This search finds the pressure that brings the band gap of LaNb2AgO7 (I-4m2) to 0.712 eV, with a tolerance of 0.030 eV. All runs were done with PBE in SIESTA. Keep in mind that the geometries come from an earlier relaxation with PBEsol. Keep in mind that the calculations are available at 0, 2.5, 5, 7.5 and 10 GPa and at no other settings.

A first calculation at 0 GPa returns 0.913 eV. Starting from an extreme setting, the first result was too high. Settings on that side are exhausted by definition, so we move inward to 5 GPa. The result there is 0.569 eV. A linear estimate from the last two runs puts the target near 2.9 GPa. We run at 2.5 GPa, the closest available setting, and get 0.732 eV. That meets the target within the tolerance, which ends the search after three runs.